The density of Mg2CdPCl3 (P4/mmm) should come to 4.5 g/cm³ (tolerance 0.1 g/cm³). The share of Cl replaced by I is varied, and each setting is calculated with PET-OMat-S in UPET. Calculations are limited to 0, 16.7, 66.7, 83.3 and 100 %.

The first setting tried is 66.7 %, which gives 4.2 g/cm³. Since the value is too low and the trend is unknown, a test run follows at 100 %: 4.7 g/cm³. The last two runs, joined by a straight line, put the target near 87 %. Next is 83.3 %, the nearest available, with 4.5 g/cm³. Target reached, and the search ends after three runs.